### Tuning the volume per atom of ZrMo3C2N2 (P-3m1) by biaxial strain in the (11-20) plane

Calculations with r2SCAN in VASP are used to find the biaxial strain in the (11-20) plane that gives ZrMo3C2N2 (P-3m1) a volume per atom of 11.39 Å³, with a tolerance of 0.02 Å³. Runs are available at 0, +1, +2 and +3 % and at no intermediate or further settings.

The first run, at 0 %, gives 10.96 Å³. The result so far is too low. Since stretching a crystal usually gives it more volume, the next run used +2 %, which gave 11.23 Å³. From the last two runs, a linear estimate gives roughly +3.2 %. The next run is therefore at +3 %, the nearest possible setting, and gives 11.39 Å³. This meets the target within the tolerance. The search stops here, with three runs made in total.

The runs described above are listed in the following table in order of execution.

| strain (%) | volume per atom (Å³) |
|---|---|
| 0 | 10.96 |
| 2 | 11.23 |
| 3 | 11.39 |